## The in-plane stress of GaRu (CsCl type) versus the biaxial strain in the (001) plane, and where it meets the target

The question is at which biaxial strain in the (001) plane the in-plane stress of GaRu (CsCl type) reaches -2.107 GPa, within 0.400 GPa. I answered it with calculations using optB88-vdW in CP2K 2026.2. Runs were only possible at -1.5, -0.75, +0.75 and +1.5 %, so the answer is limited to those points.

At +1.5 %, the first calculation comes out at 3.908 GPa. So far the result is too high, and more stretching needs more tensile stress. That points to +0.75 %, and running it gave 2.018 GPa. A straight line through the last two runs reaches the target at about -0.89 %. The nearest available setting is -0.75 %, which gives -2.097 GPa. Close enough: the result is within tolerance, and three runs were needed in total.

Here are all the runs described above, in the order I made them:

| strain (%) | in-plane stress (GPa) |
|---|---|
| 1.5 | 3.908 |
| 0.75 | 2.018 |
| -0.75 | -2.097 |